The task: find one of 11 crystals that contain tin whose degree of spin polarisation near the Fermi level is 47.5 %, within 3.0 %. We calculate candidates one by one with r2SCAN in VASP.

The mean atomic mass needs no new calculation. The table shows it for each candidate.

```
candidate     structure  mean atomic mass (u)
MnCu2Sn            Cmcm                    75
Co3Au3Sn2          R-3m                   126
GdSn3        Cu3Au type                   128
VRh2Sn           I4/mmm                    94
Sr2RuSnO6         Fm-3m                    49
MnCo2Sn         Heusler                    73
Co3SnC            Pm-3m                    62
MnAuSn     half-Heusler                   124
CuSnO3              R-3                    46
Fe3Sn             Fm-3m                    72
Ca2IrSnO6        P4/mmm                    49
```

The choice follows a trend from earlier results for crystals that contain tin: a higher mean atomic mass mostly comes with a lower degree of spin polarisation near the Fermi level. We start with VRh2Sn. The result is 59.4 %. Too high. Co3Au3Sn2 has a higher mean atomic mass, 126 u. Its result is 48.4 %. That matches the target of 47.5 %, and we stop here after two runs.